**Picking one of the films that contain zinc by its surface energy**

Question: which of 10 films that contain zinc reaches a surface energy of 1.14 J/m², within 0.02 J/m²? Candidates are taken one by one and calculated with Stillinger-Weber in LAMMPS. The mean nearest-neighbour distance of each candidate is known from earlier calculations:

```
candidate         crystal structure    film  mean nearest-neighbour distance (Å)
ZnHgSe2(11-20)                  R3m  10.4 Å                               2.4994
Zn6Se5S(010)                     Cm  18.1 Å                               2.4140
ZnCd3Se2S2(010)                  Cm  10.3 Å                               2.4687
ZnHg4S5(11-20)                  R3m   8.3 Å                               2.4748
Zn3SeS2(010)                   Imm2  17.3 Å                               2.3738
ZnCd2SeS2(010)                 Imm2  12.2 Å                               2.4383
Zn2CdS3(100)                 Cmc2_1  11.9 Å                               2.3745
Zn2Cd3TeSe4(010)                 Cm   8.6 Å                               2.5401
ZnCd4Se2S3(100)                Imm2   8.2 Å                               2.4813
Zn4Se3S(11-20)                  R3m   9.8 Å                               2.4149
```

In previous results for films that contain zinc, the surface energy is mostly lower when the mean nearest-neighbour distance is larger. That trend guides which candidate to try.

For ZnHg4S5(11-20), the first candidate, the result is 0.73 J/m².

The result is too low. We move to a crystal with a smaller mean nearest-neighbour distance, Zn2CdS3(100) (2.3745 Å), which gives 1.13 J/m².

So this crystal meets the target 1.14 J/m², and no further candidates need to be checked.